This record addresses the following question: which of 11 films that contain oxygen has a band gap of 2.895 eV, within 0.100 eV? The band gap is calculated for one candidate at a time with r2SCAN in the unnamed plane-wave code.

The table below lists, for each candidate, the mean nearest-neighbour distance obtained in earlier calculations.

| candidate | crystal structure | film | mean nearest-neighbour distance (Å) |
|---|---|---|---|
| Ag2GeO3(100) | Pmmn | 6.1 Å | 1.8775 |
| ZrTiO4(100) | Pmma | 7.8 Å | 1.9236 |
| ScVO4(101) | I4_1/a | 13.2 Å | 1.7805 |
| NbWO4(010) | Cmmm | 7.0 Å | 1.9478 |
| Zr13Sn2O10(10-11) | – | 12 Å, Sn at the surface | 2.1794 |
| NbGaO4(010) | P2/c | 16.7 Å | 1.8962 |
| NaMoO2(11-20) | R-3m | 7.1 Å | 2.1036 |
| LaZnPO(101) | P4/nmm | 3.6 Å | 2.2833 |
| NaCoO2(11-20) | R-3m | 7.2 Å | 1.9724 |
| TiNbO4(010) | Cmmm | 13.6 Å | 1.9424 |
| Zr5Ti5Se2O18(100) | – | 10 Å, Se at the surface | 1.9676 |

Among films that contain oxygen, a larger mean nearest-neighbour distance has mostly gone with a smaller band gap in earlier results, and the search uses this as a guide.

The search starts with TiNbO4(010), which gives 0.000 eV. Too low, so the search moves to a smaller mean nearest-neighbour distance. ScVO4(101), with 1.7805 Å, gives 2.890 eV. With this result the target of 2.895 eV is met within the tolerance, and this crystal is therefore the answer.